We sought the pressure at which the band gap of SrF2 (fluorite) reaches 7.22 eV within 0.03 eV, using PBE calculations in Quantum ESPRESSO 7.5. Calculations are available only at the following settings: 0, 2, 4, 6 and 8 GPa.

The first run, at 2 GPa, gives 6.94 eV. This is too low, and since the direction of change is not yet known, a second run was made at 4 GPa. It gives 7.08 eV. A linear estimate from the last two results places the target near 6.0 GPa. At the closest available setting, 6 GPa, we obtain 7.21 eV. This agrees with the target of 7.22 eV within the tolerance, and the search ends after three runs.